## Looking through crystals of space group Imm2 for the required formation energy

This search covers 12 crystals of space group Imm2. The target is a formation energy of -0.189 eV/atom, with a tolerance of 0.040 eV/atom, and I calculate the candidates singly with PBE in SIESTA 5.4.2.

Earlier calculations already provide the volume per atom of each candidate. I list these values here.

| candidate | volume per atom (Å³) |
|---|---|
| Ga5SbP4 | 22.869 |
| VNiPt | 13.149 |
| CoNiIrSi6 | 14.047 |
| Cd4HgTe5 | 36.525 |
| GeBi2Te3Se | 34.604 |
| Al2GaSb2As | 28.273 |
| Al2GaAs2P | 23.022 |
| Hg5TeSe3S | 30.073 |
| TiNbCrN3 | 9.860 |
| Al4In4Bi3As5 | 30.337 |
| Ti2WCN2 | 10.050 |
| TaCrP2 | 14.405 |

To choose the next candidate, I relied on earlier results for crystals of space group Imm2: in these, a larger volume per atom mostly comes with a higher formation energy.

Starting with VNiPt, I get -0.439 eV/atom for the formation energy. The value is too low. So the next pick is Al2GaAs2P, whose volume per atom is larger, at 23.022 Å³. It gives -0.486 eV/atom. For Al2GaAs2P the value moved the wrong way, contrary to what the rule of thumb suggests. So the volume per atom does not decide everything, and I carry on. Since the result is too low, I moved to Al4In4Bi3As5, whose volume per atom is larger at 30.337 Å³. The result is -0.167 eV/atom. I therefore ended the search here, since this is the crystal I set out to find.